### Searching crystals of space group P-6m2 for a chosen formation energy

We had 11 crystals of space group P-6m2 and wanted one with a formation energy of −0.3973 eV/atom, give or take 0.0400 eV/atom. Each candidate took its own PBEsol calculation in the unnamed code, one after the other.

Here is the mean nearest-neighbour distance for each candidate, as known from earlier calculations.

```
candidate,mean nearest-neighbour distance (Å)
In3Ag4Au,2.8927
W2MoC3,2.1864
W3Mo2C5,2.1860
ScGaIn2O6,2.0320
Li2TaNbP2I2,2.5595
InAg4,2.8763
BaAlSi,2.8299
NbW2CN2,2.1828
Ni2TeSe,2.5209
Sr2NiCuP2,2.5663
TiTaCN,2.1834
```

Earlier work on crystals of space group P-6m2 had shown that a larger mean nearest-neighbour distance mostly meant a higher formation energy, so we chose accordingly.

1. First up was Li2TaNbP2I2. Its formation energy was −0.4853 eV/atom.
2. It was too low, so we went for a crystal with a larger mean nearest-neighbour distance. That was Sr2NiCuP2, at 2.5663 Å, and it came out at −0.8757 eV/atom.
3. Against the rule, Sr2NiCuP2 ended up further from the target, a reminder that mean nearest-neighbour distance was not everything. We carried on. To bring the value up, the next pick had a larger mean nearest-neighbour distance. It was BaAlSi, whose mean nearest-neighbour distance was 2.8299 Å, and the result was −0.4164 eV/atom.

So this crystal was the one, and the search ended.